For MgZn2CdS4 (P3m1), I searched for the biaxial strain in the (0001) plane that gives a strain normal to the plane of -1.42 % within 0.20 %, using CHGNet 0.3.0 in the chgnet package. Only -1.5, -0.75, +0.75 and +1.5 % can be run, and nothing in between.

Starting at +0.75 % gives -0.68 %. The value so far is too high. Since a crystal that is stretched in a plane usually gets thinner across it, the next setting to try is +1.5 %, which gives -1.54 %. That is close enough to -1.42 % to be within the tolerance, so no further runs are needed.